I sought, among 14 crystals that contain oxygen, a crystal with a band gap of 3.335 eV within 0.200 eV. The band gap was computed with rev-vdW-DF2 in CP2K, one candidate at a time. I begin with the mean nearest-neighbour distance of the candidates, known from earlier calculations and given in the table below.

| candidate | structure | mean nearest-neighbour distance (Å) |
|---|---|---|
| ZrTiPb2O6 | P4mm | 2.0594 |
| SrTiO3 | P4mm | 2.1042 |
| Si2SnO6 | C2 | 1.6713 |
| ZrO2 | P4_2/nmc | 2.0907 |
| Hf3GeO8 | Cmmm | 1.9958 |
| LiGaO2 | I4_1/amd | 1.9907 |
| Cd2SO | P3m1 | 2.3100 |
| Sr3ZrHfTiO9 | Amm2 | 2.1434 |
| Ba2IrO4 | I4/mmm | 2.2328 |
| BNO4 | I-4 | 1.4159 |
| W3MoO8 | P-6m2 | 2.0423 |
| WMoO6 | Pmc2_1 | 1.7846 |
| PdSO | R3m | 2.2057 |
| CaSnO3 | R-3 | 2.1271 |

My choice is guided by earlier results for crystals that contain oxygen, in which those with a larger mean nearest-neighbour distance mostly show a smaller band gap. For CaSnO3, the first candidate, I obtain 2.836 eV. This is too low, so I turned to a crystal with a smaller mean nearest-neighbour distance: ZrTiPb2O6, whose mean nearest-neighbour distance is 2.0594 Å. It gives 2.526 eV. Against the tendency I had assumed, ZrTiPb2O6 moves the value away from the target. This shows that the mean nearest-neighbour distance does not determine everything. The search continues. As the value is too low, I went on to LiGaO2, whose mean nearest-neighbour distance of 1.9907 Å is smaller. The calculation gives 2.989 eV. The result is below the target. Moving to a smaller mean nearest-neighbour distance, I took WMoO6, at 1.7846 Å, which gives 1.138 eV. Contrary to expectation, WMoO6 moves the result away from the target. The mean nearest-neighbour distance is thus only a partial guide, but I keep to the search. As the value is too low, I went on to BNO4, whose mean nearest-neighbour distance of 1.4159 Å is smaller. The calculation gives 5.996 eV. A straight line through the last two results puts the target at a mean nearest-neighbour distance of about 1.6179 Å. Of the remaining candidates, Si2SnO6 comes nearest, at 1.6713 Å, and it gives 3.212 eV. The search is over: this is the crystal that meets the target of 3.335 eV.